A value of the strain along [100] under uniaxial stress is sought for which BaSrTi2O6 (P4/mmm) has a density of 5.72 g/cm³, within 0.01 g/cm³. The density is calculated with PET-OMAD-S using UPET. Runs are limited to the following settings: -2.4, -1.2, 0, +1.2 and +2.4 %.

A first calculation is made at +2.4 %, with the result 5.61 g/cm³. Because stretching a crystal usually lowers its density, a value that is too low indicates on which side the search should continue. Accordingly, 0 % is tried next, and 5.69 g/cm³ is obtained. From a straight line through the two latest points, the target is expected at about -0.9 %. A run at -1.2 %, the nearest possible setting, gives 5.72 g/cm³. The target of 5.72 g/cm³ is thus reached within the tolerance, and the search ends here.